**A search of crystals of three elements for a given Debye temperature**

The question in this section is which of 11 crystals of three elements has a Debye temperature of 102 K, to within 20 K. The Debye temperature was calculated one candidate at a time with PET-MAD-S 1.6 in UPET 0.3.1. Below is a table of the candidates with their mean atomic mass, which is already known.

| candidate | structure | mean atomic mass (u) |
|---|---|---|
| Tl2BrCl | R-3m | 131.0 |
| AlInS3 | R3c | 47.6 |
| ScTiN2 | R-3m | 30.2 |
| Ta3WC4 | Pm-3m | 96.8 |
| Y4GaN5 | R-3m | 49.5 |
| Nb6InPb | Pm-3 | 109.9 |
| ZrTiN2 | P4/mmm | 41.8 |
| Cu4I3Br | P-43m | 89.3 |
| TaNb2Mo3 | P4/mmm | 109.1 |
| TaWSi4 | C2/m | 79.5 |
| GePb3C2 | P3m1 | 119.7 |

In earlier results for crystals of three elements, the mean atomic mass and the Debye temperature mostly move in opposite directions, with a higher mean atomic mass going with a lower Debye temperature, and this guided the choice.

1. The search started with ScTiN2, giving a Debye temperature of 894 K.
2. As this is too high, a crystal with a higher mean atomic mass was needed, and Tl2BrCl, at 131.0 u, gives 97 K.

This lies close enough to the target of 102 K, so the search ended with this crystal after two runs.